At which pressure does the mean nearest-neighbour distance of SrS (rock salt) reach 2.95 Å, within 0.01 Å? We answer this with calculations using PBE in Quantum ESPRESSO. Runs are available at 0, 2, 4, 6 and 8 GPa and at no other settings.

To begin, we try 2 GPa. The result is 2.99 Å. It helps to recall that pressure usually brings the atoms closer together. With the value too high, this points us toward 6 GPa, which gives 2.93 Å. Drawing a straight line through the last two results, we expect the target near 4.7 GPa. We run at 4 GPa, the closest setting we can use, and get 2.96 Å. This lies within the tolerance, so we are done.